Setting the strain along [110] under uniaxial stress so that AlP (zinc blende) has the required volume per atom

Which strain along [110] under uniaxial stress gives AlP (zinc blende) a volume per atom of 21.623 Å³, within 0.020 Å³? Runs with GFN1-xTB in tblite 0.8.0 settle this. We may carry out runs at 0, +1.2, +2.4 and +3.6 % and at no intermediate or additional settings.

Run 1 at +2.4 %: 21.748 Å³. The current result is too high. Given that stretching a crystal usually gives it more volume, 0 % is the sensible next choice, and it yields 21.501 Å³.

A straight line through the two latest results meets the target near +1.2 %, so the next run is at +1.2 %: 21.625 Å³. The result agrees with the target of 21.623 Å³ within the tolerance, so no further runs are needed.